The question was at which biaxial strain in the (010) plane the volume per atom of Sn4TeSe3 (Cmmm) reaches 28.1 Å³, to within 0.1 Å³. I've tried to answer it with PBEsol calculations in VASP. Bear in mind that the only settings available for runs are -2.4, -1.2, 0, +1.2 and +2.4 %.

Starting at -1.2 %, I obtained 26.8 Å³. So far the value had come out too low. As stretching a crystal usually gives it more volume, the sensible next step was +1.2 %, and that run gave 28.1 Å³. That falls within the tolerance, so no further runs were needed.